I wanted to find the biaxial strain in the (001) plane at which InAgSe2 (P4/nmm) has a density of states near the Fermi level of 0.264 states/eV per atom, give or take 0.005 states/eV per atom, and used PBEsol in Quantum ESPRESSO to get there. The only settings I can do runs at are -3, -1.5, 0, +1.5 and +3 %.

First I tried 0 %. That gives 0.287 states/eV per atom. That is too high, and one run doesn't tell me which way to go, so I made a second run at +1.5 %. It gives 0.304 states/eV per atom. The straight line through the last two results hits the target around -2.0 %. The closest setting is -1.5 %, and that gives 0.266 states/eV per atom. This is close enough to 0.264 states/eV per atom, so no further runs were needed.

To sum up, here is each run in the sequence I carried them out:

| strain (%) | DOS within 0.2 eV of the Fermi level (states/eV per atom) |
|---|---|
| 0 | 0.287 |
| 1.5 | 0.304 |
| -1.5 | 0.266 |